Among 15 crystals of space group I-4, we search for one with a volume per atom of 25.56 Å³, within 0.90 Å³, calculating each candidate in turn with SevenNet-0+D3(BJ) in SevenNet 0.13.0.

We already know the mean atomic mass for all candidates. Here are the values.

| candidate | mean atomic mass (u) |
|---|---|
| ZnAlGaSiAs4 | 61.2 |
| SrHfTiPbO6 | 61.7 |
| BSbO4 | 32.8 |
| AlGaIn2N4 | 47.8 |
| In2HgTe4 | 134.4 |
| In2HgSe4 | 106.6 |
| ZrHfTi2O8 | 41.1 |
| Li2GePbTe4 | 100.5 |
| ZrHfGe2O8 | 45.2 |
| In2HgS4 | 79.8 |
| BaCaW2S8 | 66.8 |
| LiGeBO4 | 22.1 |
| ZrHf2TiO8 | 52.0 |
| BPO4 | 17.6 |
| ZrHfSi2O8 | 37.8 |

Among crystals of space group I-4, a higher mean atomic mass mostly goes with a larger volume per atom, according to earlier results. The search uses this to pick its next candidate. We begin with SrHfTiPbO6, which gives 12.95 Å³. To raise the value, we try In2HgSe4, with a mean atomic mass of 106.6 u, which is higher. It returns 28.43 Å³. Drawing a straight line through the latest two points, we expect the target at a mean atomic mass of about 98.3 u. Li2GePbTe4, with 100.5 u, is the nearest choice and returns 32.76 Å³. The result for Li2GePbTe4 moves away from the target, against the rule of thumb, so the mean atomic mass is not all that counts. The search continues. To bring the value down, we try In2HgS4, with a mean atomic mass of 79.8 u, which is lower. It returns 25.49 Å³. This is the crystal the search is after, found after four runs.